The search covers 9 crystals of space group P-3m1. Target: an elastic constant C11 of 422 GPa, within 10 GPa. Each candidate is calculated in turn, with PET-OMat-S in UPET.

Each candidate has a volume per atom from earlier calculations. These are listed below.

| candidate | volume per atom (Å³) |
|---|---|
| TiMoN2 | 9.917 |
| W2MoO9 | 14.194 |
| CuAu3Sn4 | 22.743 |
| ZrMoN2 | 11.193 |
| HfMoN2 | 11.041 |
| HgSn2Se3 | 26.764 |
| Sc2ZrN3 | 11.717 |
| NiPt2Si6 | 15.484 |
| Zr2TaN3 | 11.634 |

The choice is guided by earlier results for crystals of space group P-3m1. There, a larger volume per atom usually means a lower elastic constant C11.

The search starts with TiMoN2. The result is 478 GPa. Too high. Sc2ZrN3, with a larger volume per atom of 11.717 Å³, comes next. It yields 418 GPa. This is the crystal sought. The search ends after two runs.